The aim is to find the share of Si replaced by Ge at which the band gap of Si2SnC3 (P3m1) reaches 0.894 eV, to within 0.030 eV. Calculations with PBEsol in GPAW are used for this. The available settings are limited to 0, 16.7, 50, 83.3 and 100 %.

The first run, at 83.3 %, gives 1.117 eV.

This lies above the target, and one point gives no direction. A second run at 50 % returns 0.906 eV. That meets the target of 0.894 eV within the tolerance, and the search stops after two runs.